At what biaxial strain in the (110) plane does the volume per atom of TiO2 (rutile) come to 10.491 Å³ (within 0.030 Å³)? To find out, we ran PET-OMat-S calculations in UPET. Runs can only be done at the following settings: -1.2, 0, +1.2 and +2.4 %.

We start at 0 % and get 10.704 Å³. We know that stretching a crystal usually gives it more volume. With the current value too high, that points toward -1.2 %, which comes out at 10.493 Å³. This falls inside the tolerance, so the search is finished.